### Finding the strain along [001] under uniaxial stress that gives WS2 (P2_1/c) the wanted volume per atom

The question was which strain along [001] under uniaxial stress brings the volume per atom of WS2 (P2_1/c) to 16.46 Å³, give or take 0.02 Å³. I answered it with AM05 runs in SIESTA 5.4.2. The calculations can only be done at -3, -2, -1 and 0 %, so those are the values to pick from.

I started at 0 %. That gave 16.70 Å³. We are too high at this point. It is known that stretching a crystal usually gives it more volume. That points to -1 %, which gives 16.58 Å³.

A straight line through the last two runs reaches the target at about -2.0 %. The nearest available setting is -2 %. It gave 16.46 Å³. This lies within the tolerance of the target. The search took three runs.

Below is each run I described, in the same order.

```
strain (%),volume per atom (Å³)
0,16.70
-1,16.58
-2,16.46
```